# Picking one of the crystals of space group Cm by its band gap

The task is to pick out, from 14 crystals of space group Cm, a crystal whose band gap is 2.140 eV within 0.090 eV. Each candidate is calculated in turn with PBE, using GPAW. I should mention that the geometries were relaxed with PBEsol before these calculations were done. Here are the candidates with their mean atomic masses, which are known in advance:

```
candidate    mean atomic mass (u)
Zn3Sn2Te4Se                 102.3
MgCd2O3                      49.5
BaSrTi2O6                    41.7
Sn4TeSe2S5                   76.7
MnZnS2                       46.1
Cu4I3Cl                      83.8
NaLuC4                       41.0
Si3Ge2Sn                     58.0
AlGa3P4                      45.0
AlGa7As6P2                   64.2
Al3GaIn2P6                   47.2
Al5As4P                      46.6
Sc2GaInS6                    46.7
CdSnPbTe3                   136.9
```

The choice was guided by earlier results for crystals of space group Cm, where those with a higher mean atomic mass mostly had a smaller band gap.

1. I started with AlGa3P4, which gave 1.542 eV.
2. The value is too low, so the next choice was NaLuC4, whose mean atomic mass is lower at 41.0 u. It came out at 2.200 eV.

Since that is close enough to 2.140 eV, this crystal is the one the search was meant to find, and the search ends after two runs.